The target was a volume per atom of 11.520 Å³, within 0.030 Å³, for ZnO (wurtzite), to be reached by choosing the pressure. The calculations were done with PET-OMAD-S in UPET. The calculations could be set up only at the following settings: 0, 2, 4 and 8 GPa.

The starting point was 0 GPa, where the value came out as 11.810 Å³. The value so far was too high. Since pressure lowers the volume per atom, the next run used 4 GPa, which gave 11.501 Å³.

That value was close enough to 11.520 Å³, and the search stopped there, having taken two runs. Exactly 11.520 Å³ would have been reached at about 3.75 GPa, interpolating between the runs.